### A search among crystals that contain lead for a given effective electron mass

The study searches 11 crystals that contain lead for one with an effective electron mass of 0.807 mₑ, within 0.030 mₑ. We compute the effective electron mass for one candidate after another, using mBJ in VASP. We take the crystal structures as relaxed with PBE and do not relax them again. The following table collects the minimum direct gap of the candidates, taken from earlier calculations.

```
candidate                  minimum direct gap (eV)
HfPbO3 (cubic perovskite)                     3.51
Pb2B2O5 (P-1)                                 4.14
SrHfTiPbO6 (Pmmm)                             3.12
Ba2TiPbO6 (Fm-3m)                             1.76
ZrTiPb2O6 (Cm)                                3.34
ZnSn2PbO6 (Cm)                                3.26
Sc2ZrPbO6 (P4/mmm)                            1.82
TaPb2BiO6 (Fm-3m)                             1.97
Cu2PbO2 (I4_1/amd)                            1.02
MgCdPb2O4 (Pm)                                2.96
Si2PbC3 (Imm2)                                1.29
```

Earlier work on crystals that contain lead shows the effective electron mass mostly rising together with the minimum direct gap, so candidates with a larger minimum direct gap are expected to have a larger effective electron mass. We begin with ZnSn2PbO6, which gives 0.520 mₑ. Too low. The next candidate, Pb2B2O5, has a larger minimum direct gap (4.14 eV) and yields 0.821 mₑ. This crystal meets 0.807 mₑ, and the search concludes.